## Finding a target formation energy among crystals of four elements

Our goal is a formation energy of -1.52 eV/atom, within 0.09 eV/atom, and the candidates are 13 crystals of four elements. Each is calculated separately with PBE using SIESTA.

Each candidate's mean atomic mass, known beforehand, appears in the table that follows.

```json
[
  {"candidate": "TiTaMn2O6 (R3)", "mean atomic mass (u)": 43.47},
  {"candidate": "Sr2InSbN4 (C2/m)", "mean atomic mass (u)": 58.48},
  {"candidate": "AlCuC2O6 (R-3)", "mean atomic mass (u)": 21.05},
  {"candidate": "MgZnSn2O6 (R3)", "mean atomic mass (u)": 42.31},
  {"candidate": "Cu2GeP2Cl2 (Fmm2)", "mean atomic mass (u)": 47.51},
  {"candidate": "MnNiPtRu (Pmmm)", "mean atomic mass (u)": 102.45},
  {"candidate": "Ta2NbCN2 (Cm)", "mean atomic mass (u)": 82.47},
  {"candidate": "Na4TaSb3O12 (P-1)", "mean atomic mass (u)": 41.51},
  {"candidate": "Ni3PtSi3Ge (Pm)", "mean atomic mass (u)": 66.01},
  {"candidate": "BaCaZr2O6 (I-42m)", "mean atomic mass (u)": 45.59},
  {"candidate": "SrMgTa2N4 (I-4m2)", "mean atomic mass (u)": 66.23},
  {"candidate": "HfAlSiC (R3m)", "mean atomic mass (u)": 61.39},
  {"candidate": "Na2MnZnO4 (P-6m2)", "mean atomic mass (u)": 28.79}
]
```

The choice of candidates is guided by what earlier results show for crystals of four elements, namely that those with a higher mean atomic mass mostly have a higher formation energy. The search begins with Cu2GeP2Cl2, which yields -0.10 eV/atom. That result is too high, so a crystal with a lower mean atomic mass comes next: AlCuC2O6, whose mean atomic mass is 21.05 u. It gives -1.54 eV/atom. This is within the tolerance around the target of -1.52 eV/atom, so the crystal sought has been found.